Our aim is a minimum direct gap of 4.031 eV for CaHfAl2O6 (R32), within 0.008 eV. The setting to vary is the pressure, and each run is a PBEsol calculation in VASP. Runs can be done at 0, 3, 6, 9 and 12 GPa, but not at any setting in between or beyond.

The first run, at 0 GPa, gives 3.903 eV.

The first run used the setting at one end of the range, and its value came out too low. That leaves only settings on one side, so the next run uses 3 GPa. It gives 3.950 eV.

A linear estimate from the last two runs points to about 8.2 GPa. We use 9 GPa, the nearest setting we can run, and obtain 4.033 eV.

This lies within the tolerance, and we stop here after three runs.